To find which of 8 crystals that contain magnesium came to an effective electron mass of 0.312 mₑ, within 0.009 mₑ, candidates were calculated singly in SIESTA with LDA. The calculations used structures previously relaxed with PBE. The band gap of each candidate, known from earlier calculations, was as follows.

\begin{tabular}{lr}
\hline
candidate & band gap (eV) \\
\hline
MgCd3HgTe5 (Imm2) & 0.422 \\
MgZn2O3 (Cm) & 1.487 \\
MgZn5O6 (P3m1) & 1.059 \\
MgZn4CdO6 (Cm) & 0.806 \\
MgZnSiGeO6 (R3) & 3.324 \\
Mg3Al2N4 (C2/c) & 2.779 \\
Mg3ZnCd2Hg2Se8 (Cm) & 0.719 \\
Mg3CdO4 (P-4m2) & 1.644 \\
\hline
\end{tabular}

The search was guided by a trend seen earlier for crystals that contain magnesium: where the band gap was larger, the effective electron mass was mostly larger as well. The first candidate was Mg3ZnCd2Hg2Se8, whose effective electron mass came out as 0.078 mₑ. The value lay below the target, so Mg3Al2N4, with a larger band gap (2.779 eV), followed. It gave 0.266 mₑ. From the last two results, a straight line gave a band gap of about 3.283 eV for the target. MgZnSiGeO6, at 3.324 eV, was the nearest remaining crystal and gave 0.317 mₑ. This crystal matched the target of 0.312 mₑ, and the search was ended after three runs.